This search goes through 10 crystals of space group P4mm to find one whose density of states near the Fermi level is 0.66 states/eV per atom, within 0.03 states/eV per atom. Candidates are run one at a time with PBE in CP2K 2026.2. The crystal structures were relaxed beforehand with r2SCAN, a different method from the one used for these values.

To guide the choice, here is the mean atomic mass of every candidate, known before the search.

| candidate | mean atomic mass (u) |
|---|---|
| TiTaZnPt | 122 |
| HfTi2RuN4 | 54 |
| HfTaZnPt | 155 |
| TiAgRuW | 110 |
| NbAlRhRu | 81 |
| ZrNbPb2O6 | 69 |
| ZrHfTi2N4 | 53 |
| ZrTaZnPt | 133 |
| TiIrRuW | 131 |
| Sr2NbPbO6 | 57 |

Among crystals of space group P4mm, a higher mean atomic mass has mostly gone with a higher density of states near the Fermi level in earlier results, and the search uses this to choose the next candidate.

For the first candidate, ZrHfTi2N4, the calculation gives 0.40 states/eV per atom. That is too low, so the next candidate has a higher mean atomic mass: NbAlRhRu, with 81 u. It gives 0.64 states/eV per atom. Since this matches 0.66 states/eV per atom within the tolerance, the search ends with this crystal.